We seek the strain along [001] under uniaxial stress for which the volume per atom of GeSn5N8 (F-43m) equals 12.66 Å³ within 0.01 Å³. The calculations are done with PBEsol using VASP. Calculations could be carried out at -3, -1.5, 0, +1.5 and +3 % and at no other settings.

A first calculation at +3 % returns 12.81 Å³. The result so far is too high. It is known that stretching a crystal usually gives it more volume. The next run therefore uses 0 %. It gives 12.66 Å³. The result falls within the tolerance. In total, the search took two runs.